**Selecting from crystals that contain copper by elastic constant C44**

This section searches 13 crystals that contain copper for one with an elastic constant C44 of 46 GPa, within 4 GPa, calculating one candidate at a time with LDA in VASP.

For each candidate, earlier calculations provide the mean nearest-neighbour distance:

```json
[
  {"candidate": "Al2CuIr (Heusler)", "mean nearest-neighbour distance (Å)": 2.568},
  {"candidate": "AlCuRh2 (P4/mmm)", "mean nearest-neighbour distance (Å)": 2.535},
  {"candidate": "CuPd (CsCl type)", "mean nearest-neighbour distance (Å)": 2.541},
  {"candidate": "LaCuO2 (R-3m)", "mean nearest-neighbour distance (Å)": 1.933},
  {"candidate": "Be2CuAs2 (P-3m1)", "mean nearest-neighbour distance (Å)": 2.273},
  {"candidate": "InCuO2 (P6_3/mmc)", "mean nearest-neighbour distance (Å)": 1.894},
  {"candidate": "ZnCu (CsCl type)", "mean nearest-neighbour distance (Å)": 2.492},
  {"candidate": "Li2CuBi (Heusler)", "mean nearest-neighbour distance (Å)": 2.731},
  {"candidate": "TiInCu2 (Heusler)", "mean nearest-neighbour distance (Å)": 2.641},
  {"candidate": "Cu2Se (antifluorite)", "mean nearest-neighbour distance (Å)": 2.453},
  {"candidate": "HfInCu2 (Heusler)", "mean nearest-neighbour distance (Å)": 2.705},
  {"candidate": "AlCu3 (Fm-3m)", "mean nearest-neighbour distance (Å)": 2.473},
  {"candidate": "GaCuO2 (P6_3/mmc)", "mean nearest-neighbour distance (Å)": 1.862}
]
```

Since earlier results for crystals that contain copper show a higher elastic constant C44 mostly where the mean nearest-neighbour distance is larger, the candidates are chosen with this in mind.

1. A first calculation, for InCuO2, yields an elastic constant C44 of 18 GPa.
2. Too low. Moving to a larger mean nearest-neighbour distance, the next choice is LaCuO2 (1.933 Å), which yields 10 GPa.
3. Against the rule of thumb, LaCuO2 moved the result away from the target. Clearly the mean nearest-neighbour distance is not the only factor, and the search goes on. Since the result is too low, the next candidate has a larger mean nearest-neighbour distance. Be2CuAs2, with 2.273 Å, gives 35 GPa.
4. Next is Cu2Se, with a mean nearest-neighbour distance of 2.453 Å, closest among the remaining candidates to the estimate of 2.423 Å from a straight line through the last two results. It gives 5 GPa.
5. The result for Cu2Se moved away from the target, against the rule of thumb, so the mean nearest-neighbour distance is not all that counts. The search continues. With the value below the target, Li2CuBi is tried next for its larger mean nearest-neighbour distance of 2.731 Å. The result is 44 GPa.

This is the crystal that was looked for, and the search ends here.